## Matching a wanted volume per atom within crystals that contain gallium

This search runs through 10 crystals that contain gallium one by one. It stops at a volume per atom of 11.104 Å³, within 0.600 Å³. All calculations use PBE in VASP. The table below gives the known mean atomic mass of each candidate.

```
candidate,structure,mean atomic mass (u)
Sc2Ga3InN6,P3m1,41.50
GaBiO4,P3_121,57.12
MgGa2Se4,I-42m,68.52
NdGa4Co2,Cmcm,77.29
K2GaAgF6,Fm-3m,36.98
Ga2In4AsP5,Pm,69.04
GaCu2BS4,I-4,41.98
AlGa2In2Sb2As3,Cm,86.44
Ga3NO3,R-3m,38.74
Pr3Mn9Ga2Ge3,Pm,74.97
```

Earlier results cover crystals that contain gallium. In these, the volume per atom is mostly larger where the mean atomic mass is higher. The search uses this as a guide. Candidate one is Ga2In4AsP5. Result: 24.952 Å³. That is too high. The next candidate has a lower mean atomic mass: Ga3NO3, at 38.74 u. It gives 10.701 Å³. This is the crystal sought. The search ends after two runs.